### Screening crystals of space group Cm by effective hole mass

To find which of 13 crystals of space group Cm reaches an effective hole mass of 0.418 mₑ (within 0.070 mₑ), I ran PBEsol in VASP on one candidate after another. From earlier calculations I already had the band gap of each candidate:

| candidate | band gap (eV) |
|---|---|
| Mg5TeSeS3 | 1.840 |
| Al4In8SbAsP10 | 0.656 |
| Zn4TeSe2S | 0.776 |
| AlGa4AsP4 | 1.392 |
| Cd5HgTe6 | 0.369 |
| Ba4Y2ScSbSe10 | 0.903 |
| Zn2MoSiO7 | 2.287 |
| GaB4As5 | 0.433 |
| Mg2ZnAl3Sb3Te3 | 1.395 |
| Mg3Cd3SeS5 | 1.814 |
| Ga3In3As2P4 | 0.329 |
| ZrTi2Pb3O9 | 2.090 |
| Ag2HgSiTe3S | 0.313 |

I chose the next candidate using a trend from earlier results: for crystals of space group Cm, a larger band gap mostly means a larger effective hole mass.

First I calculated Cd5HgTe6 and got 0.089 mₑ.

To bring the value up, Zn4TeSe2S is chosen for its larger band gap (0.776 eV). Result: 0.229 mₑ.

The straight line through the last two points hits the target around a band gap of 1.325 eV. AlGa4AsP4 is closest among the rest, with 1.392 eV, and gives 0.213 mₑ.

That result for AlGa4AsP4 goes against the trend, so the band gap alone doesn't decide it. I continued from this point. To bring the value up, Mg3Cd3SeS5 is chosen for its larger band gap (1.814 eV). Result: 0.466 mₑ.

So this is the crystal I was looking for.